Screening crystals that contain indium for a target minimum direct gap

We search 10 crystals that contain indium for a crystal whose minimum direct gap is 1.9 eV to within 0.1 eV. Each candidate is calculated separately with optB86b-vdW, using VASP. All calculations start from structures previously relaxed with PBE.

We already have the mean atomic mass for each crystal, as follows.

```
candidate    structure  mean atomic mass (u)
Sc4AlInN6         C2/m                  33.8
ScAl2InO6       P2_1/c                  31.0
Al2InN3           P3m1                  35.1
InAlN2          Pna2_1                  42.5
InAsTeS2          Imm2                  76.3
Sc3InO6            R-3                  34.6
InP        zinc blende                  72.9
MgAlInO4           R3m                  32.9
ScInTeS2          Imm2                  70.3
InAlN2           I-42d                  42.5
```

The choice is guided by earlier results for crystals that contain indium, in which a higher mean atomic mass mostly goes with a smaller minimum direct gap.

First, InP is calculated, with a result of 0.4 eV. The result lies below the target, so we pick InAlN2 (Pna2_1), whose mean atomic mass of 42.5 u is lower. Its result is 1.5 eV. We next take ScAl2InO6, whose mean atomic mass of 31.0 u is closest to the linear estimate of 31.4 u from the last two results. It gives 1.9 eV. That is within the tolerance, so the search ends with this crystal.